Among 12 crystals that contain indium, which one has a maximum atomic spin moment of 5.954 μB, within 0.200 μB? Calculations with LDA in FLEUR MaX-R8.1 check one candidate at a time. All structures had been relaxed with PBEsol first. That is a different method from the one used here. Earlier calculations provide the density of states near the Fermi level. The table shows it for each candidate.

| candidate | structure | DOS within 0.2 eV of the Fermi level (states/eV per atom) |
|---|---|---|
| CrInCuRu | P4mm | 1.3 |
| Ti3Mn3InAs | Amm2 | 1.0 |
| Ti3Mn3InBi | Amm2 | 0.9 |
| CeIn3Cd2Rh | P-4m2 | 1.2 |
| SmInRh2Bi | I4mm | 2.6 |
| GdScIn | P6_3/mmc | 1.5 |
| PrIn5Rh | P4/mmm | 1.7 |
| CrInFeCu | P4mm | 1.2 |
| TbInAu2 | Heusler | 2.5 |
| InCoAu2 | P3m1 | 0.9 |
| CeIn3Hg2Rh | P-4m2 | 1.2 |
| InCuSn2O6 | Pmm2 | 0.2 |

For crystals that contain indium, those with a higher density of states near the Fermi level mostly have a larger maximum atomic spin moment. This guides the choice.

1. Start with InCoAu2. The result is 1.405 μB.
2. The value is too low. A higher density of states near the Fermi level should help, so we try TbInAu2 (2.5 states/eV per atom). It gives 5.838 μB.

This is the crystal we were looking for.